Here is the search for an elastic constant C13 of 124.02 GPa, within 4.00 GPa, among 9 crystals of space group I-4m2 that contain oxygen. The elastic constant C13 was calculated for one candidate at a time, with PBEsol in the unnamed plane-wave code.

For each candidate, the mean nearest-neighbour distance is known from earlier work, and I've listed it below.

```
candidate  mean nearest-neighbour distance (Å)
TiSiO4                                  1.7973
Hf2SiGeO8                               1.7606
ZrHfGe2O8                               1.8124
LuScAs2O8                               1.7798
Li2ScInO4                               2.1231
VWO4                                    1.9312
Ti2SiGeO8                               1.7327
Hf2SiSnO8                               1.8391
TiWO4                                   1.9497
```

Among crystals of space group I-4m2 that contain oxygen, a larger mean nearest-neighbour distance usually goes with a lower elastic constant C13, at least in earlier results. That steered which candidates I picked.

1. First up was Ti2SiGeO8, at 172.15 GPa.
2. That is too high, so the next candidate had a larger mean nearest-neighbour distance: Hf2SiSnO8, at 1.8391 Å. It gave 143.04 GPa.
3. Drawing a straight line through the two latest results gives about 1.9086 Å for the mean nearest-neighbour distance. VWO4, at 1.9312 Å, is the nearest of the remaining crystals, and its result was 31.33 GPa.

I've come to the end of the search without finding a match. Going by the results so far and the rule we've been searching by, the crystal we want should have a mean nearest-neighbour distance between 1.8391 Å and 1.9312 Å, but none of the candidates I haven't yet tried falls in that range. Over three runs in all, the nearest I got was Hf2SiSnO8, at 143.04 GPa.